To establish the pressure that gives CaF2 (Pmc2_1) a band gap of 6.29 eV, within 0.01 eV, a series of PBEsol calculations is run in the unnamed code. Calculations are available only at -2, -1, 0, 0.3, 0.7, 1.5, 3, 5, 7.5 and 10 GPa.

The search begins at 0 GPa, where the result is 6.32 eV. The value is higher than the target. To establish which way to proceed, a second calculation is performed at -1 GPa, which yields 6.29 eV. The result meets the target of 6.29 eV within the tolerance, so the search stops after two runs.